Candidate by candidate, SevenNet-0 calculations in SevenNet 0.13.0 test 11 crystals that contain lutetium for a maximum zone-centre phonon frequency without LO shift within 20.00 cm⁻¹ of 743.93 cm⁻¹. Earlier calculations already give the volume per atom of each candidate, listed below.

```
candidate	structure	volume per atom (Å³)
LuFeAg2O4	C2/m	14.35
LuNbO4	Cmmm	13.13
LuGaAg2O4	C2/m	14.23
La3LuO6	R-3	17.27
Lu3InO6	Pm	14.12
Lu2Hf2O7	Fd-3m	12.74
LuNbO4	P-4m2	11.21
LuAl2FeO6	R32	9.75
LuMg3	Cu3Au type	24.58
BaLuAl4Ge4	P2/m	22.96
LuPtBi	P4_2/mmc	25.20
```

In earlier results for crystals that contain lutetium, candidates whose volume per atom is larger mostly have a maximum zone-centre phonon frequency without LO shift that is lower. This guides which one the search tries. The first candidate is LuGaAg2O4, and its maximum zone-centre phonon frequency without LO shift comes out at 614.46 cm⁻¹. Since the value lies below the target, we choose LuNbO4 (P-4m2) for its smaller volume per atom, 11.21 Å³. Its result is 634.11 cm⁻¹. Too low. We turn to LuAl2FeO6, whose volume per atom is smaller at 9.75 Å³, and obtain 736.26 cm⁻¹. This crystal fits the target, and the search finishes after three runs.